Screening crystals of three elements for a specified effective hole mass

Using PBE in VASP, we calculate the effective hole mass of 10 crystals of three elements one after the other until one reaches 1.206 mₑ within 0.200 mₑ.

Earlier calculations give the band gap of each candidate, as the following table lists.

| candidate | structure | band gap (eV) |
|---|---|---|
| NaNbS3 | R3c | 0.92 |
| CsReS4 | I4_1/amd | 1.17 |
| Mn2PI | R-3m | 0.42 |
| Ca2ZnN2 | I4/mmm | 0.75 |
| LaH3O3 | P6_3/m | 3.66 |
| InBN2 | R-3m | 0.39 |
| Na3ICl2 | P-3m1 | 2.96 |
| Zn4BeSe5 | I-4m2 | 1.51 |
| Mg2GeO4 | P-3m1 | 3.33 |
| Na2WO4 | spinel | 4.92 |

Earlier calculations on crystals of three elements reveal a trend: the crystals with a larger band gap mostly show a larger effective hole mass as well. The search follows this trend.

A first calculation, for Mg2GeO4, returns 4.615 mₑ. This result is too high, so we turn to a crystal with a smaller band gap: Mn2PI, whose band gap is 0.42 eV. It gives 0.488 mₑ. A straight line through the last two results puts the target at a band gap of about 0.93 eV. Among the remaining candidates, NaNbS3 comes nearest (0.92 eV), and it gives 0.931 mₑ. From a linear estimate through the last two points, the target requires a band gap near 1.23 eV. The nearest remaining candidate is CsReS4, at 1.17 eV, which gives 1.103 mₑ. The result meets the target of 1.206 mₑ, so this crystal is the one sought.